The task in this entry is to find the share of Ag replaced by Na at which the volume per atom of LiAgS (half-Heusler) comes to 19.55 Å³, with a tolerance of 0.09 Å³. I use SevenNet-0 in SevenNet 0.13.0. For this question I am restricted to runs at 0, 25, 50, 75 and 100 %.

The run at 0 % comes first and gives 18.47 Å³. I began at an extreme setting, and the value came out too low. That leaves the settings on a single side, and of these I take 25 % next. The result is 18.80 Å³. A straight line through the last two runs reaches the target at about 82 %. The nearest setting available is 75 %, which gives 19.59 Å³. With this value inside the tolerance, the search is complete after three runs.